**Finding the thickness of a film with (001) faces that gives MgO (rock salt) the band gap we want**

Suppose we want the band gap of MgO (rock salt) to be 3.59 eV, give or take 0.01 eV. What thickness of a film with (001) faces is needed? Calculations with PBE, using GPAW 26.7.0, will tell us. The crystal structures used here had already been relaxed with LDA, which is a different method. Only the following settings are available for the runs: 6.2, 8.3, 10.4 and 12.5 Å.

Our first calculation is at 8.3 Å. The result is 3.68 eV. Since the result is too high and one point tells us nothing about the direction, we add a run at 10.4 Å. This gives 3.73 eV. We moved in the wrong direction. Going to the other side, at 6.2 Å, gives 3.59 eV. This lies within the tolerance, so the search is finished after three runs.